Let me now determine at which pressure the lattice parameter c of ScAlGa2N4 (P-42m) equals 4.4984 Å to within 0.0070 Å. I calculate it with PBEsol, running VASP 6.6.1. I can only run the calculation at 0, 4, 8, 12 and 16 GPa, so I will restrict the search to these settings.

To start, I take 0 GPa and get 4.5156 Å. So far the result is too high, and I know that pressure usually shortens the lattice parameters. That points me to 8 GPa. It gives 4.4468 Å. Since the results at 0 GPa and 8 GPa bracket the target, the next run is at 4 GPa, between them. This gives 4.4800 Å. No available setting works here. The target of 4.4984 Å falls between the results of the neighbours 0 GPa and 4 GPa, and neither is within the tolerance. The closest is 0 GPa at 4.5156 Å. Interpolating linearly, I would expect the target at roughly 1.9 GPa.